Our task is to find, among 12 crystals of space group P3m1 that contain nitrogen, a crystal whose minimum direct gap is 1.248 eV, within 0.080 eV. Each candidate is calculated in turn with PBEsol, using Quantum ESPRESSO. The atomic positions and cell shapes come from an earlier relaxation with PBE.

Before any calculation, we already know the mean atomic mass of each candidate, as listed below.

| candidate | mean atomic mass (u) |
|---|---|
| Al2GaN3 | 27.6 |
| ScInN2 | 46.9 |
| YGa2N3 | 45.1 |
| BeSiN2 | 16.3 |
| ScInPN | 51.2 |
| ScGa2N3 | 37.7 |
| ScBN2 | 20.9 |
| AlGa2N3 | 34.7 |
| Sc2GaInN4 | 41.3 |
| Al3GaIn2N6 | 38.7 |
| ScGaN2 | 35.7 |
| ScAlN2 | 25.0 |

For crystals of space group P3m1 that contain nitrogen, earlier results suggest that mean atomic mass and minimum direct gap mostly move in opposite directions. A candidate with a higher mean atomic mass is therefore likely to have a smaller minimum direct gap, and we choose accordingly.

The search opens with ScGa2N3. Its minimum direct gap is 1.912 eV. Since we are above the target, we choose a crystal with a higher mean atomic mass. YGa2N3, at 45.1 u, gives 1.278 eV. This crystal meets the requirement, which completes the search.